Using PBE in CP2K, I look for the share of C replaced by Ge at which SiC (zinc blende) reaches a mean nearest-neighbour distance of 2.16 Å, within 0.03 Å. The settings I can compute are limited to 0, 25, 50, 75 and 100 %.

Starting at 25 %, I get 2.01 Å.

That is too low, and one run does not show which way to go, so I try 75 %. It gives 2.17 Å.

This result lies within the tolerance of the target, and I stop after two runs.

Between the runs, an interpolation puts the exact value of 2.16 Å at about 71.9 %.